### Selecting a crystal by work function from films with (100) faces that contain silicon

This section looks among 14 films with (100) faces that contain silicon for one whose work function lies within 0.040 eV of 3.974 eV. Each candidate was calculated in turn with r2SCAN in the unnamed plane-wave code.

For each candidate, the mean nearest-neighbour distance was already available from earlier calculations. These values are as follows.

\begin{tabular}{lrrr}
\hline
candidate & crystal structure & film & mean nearest-neighbour distance (Å) \\
\hline
LaCoSi(100) & P4/nmm & 10.0 Å & 2.460 \\
HfSi4C5(100) & I-4 & 3.5 Å & 1.762 \\
ThRhSi3(100) & I4mm & 6.4 Å & 2.502 \\
ThGaSi(100) & I-4m2 & 6.2 Å & 2.649 \\
TiSiGe(100) & C2/c & 6.4 Å & 2.559 \\
CoNi2Si6(100) & Immm & 3.8 Å & 2.279 \\
HfTiMo2Si4(100) & C2/m & 12.5 Å & 2.477 \\
Hf2TaSi2(100) & P4/mbm & 16.9 Å & 2.573 \\
HfTiSi3Ge(100) & C2 & 4.3 Å & 2.491 \\
Sc2AlSi2(100) & P4/mbm & 19.6 Å & 2.549 \\
ThCoSi3(100) & I4mm & 12.4 Å & 2.402 \\
HfCoNiSi2(100) & I-4m2 & 3.7 Å & 2.233 \\
Ti2Pt6Si3Ge(100) & – & 8 Å, Ti at the surface & 2.467 \\
YNi2Si2(100) & I4/mmm & 7.9 Å & 2.371 \\
\hline
\end{tabular}

In earlier results for films with (100) faces that contain silicon, those with a larger mean nearest-neighbour distance mostly had a smaller work function. I relied on this when choosing the next candidate.

I began with HfTiMo2Si4(100), which gave 3.917 eV.

With the result too low, a smaller mean nearest-neighbour distance was called for, and LaCoSi(100) (2.460 Å) came next, giving 2.845 eV.

LaCoSi(100) did not follow the expected trend, and its result lies further from the target. Factors other than the mean nearest-neighbour distance evidently play a part. As the result was below the target, the next candidate needed a smaller mean nearest-neighbour distance. HfSi4C5(100), with 1.762 Å, gave 4.449 eV.

As the result was above the target, the next candidate needed a larger mean nearest-neighbour distance. HfCoNiSi2(100), with 2.233 Å, gave 4.437 eV.

With the result too high, a larger mean nearest-neighbour distance was called for, and ThCoSi3(100) (2.402 Å) came next, giving 3.938 eV.

This crystal is the one that was sought, and the search ended after five runs.